Task: find the biaxial strain in the (10-10) plane at which Ru (hcp) has a volume per atom of 14.538 Å³, within 0.020 Å³. The runs use GFN1-xTB in tblite. We can run the calculation at 0, +0.75, +1.5 and +2.25 % only.

The first run is at 0 %. It gives 14.054 Å³. The current value is too low. Physics tells us that stretching a crystal usually gives it more volume. This points to +1.5 %, which gives 14.374 Å³. From the last two runs, a straight line puts the target at about +2.27 %. The nearest setting is +2.25 %. There we get 14.532 Å³. The result is close enough to 14.538 Å³. The search ends after three runs.